Screening crystals that contain potassium by Debye temperature

Our task is to find, among 14 crystals that contain potassium, a crystal with a Debye temperature of 232.8 K, within 10.0 K. Each candidate gets its own SevenNet-0+D3(BJ) calculation in SevenNet 0.13.0. Here is the mean nearest-neighbour distance for each candidate, taken from earlier calculations.

```
candidate,mean nearest-neighbour distance (Å)
RbK3Na4Te4 (P-43m),3.3384
RbKSn2O3 (R-3m),2.3337
K2GePbO4 (C2),2.0834
KNa4AuSb2 (R-3m),3.0030
RbK2Nb3O9 (P3m1),2.0948
KLaSn2O6 (P4/mmm),2.1934
KNa4AgSb2 (R-3m),3.0010
KLaSn2O6 (Amm2),2.1932
KBr (rock salt),3.2755
K2BaMgP2O8 (P-3m1),1.8363
K3NaSe2O8 (P-3m1),1.9364
KLaTi2O6 (Amm2),2.0810
KLaHf2O6 (Pmm2),2.1902
K2PdF6 (Fm-3m),2.1670
```

We lean on a trend from earlier results. In crystals that contain potassium, the ones with a larger mean nearest-neighbour distance mostly show a lower Debye temperature, and that tells us where to look. We start with KLaTi2O6, and its Debye temperature comes out at 534.0 K. Since we're above the target, we try KNa4AuSb2, with its larger mean nearest-neighbour distance of 3.0030 Å. It gives 129.7 K. The result is below the target, so we go for a smaller mean nearest-neighbour distance. With RbKSn2O3, at 2.3337 Å, we get 225.6 K. That matches what we want, so this crystal is our answer.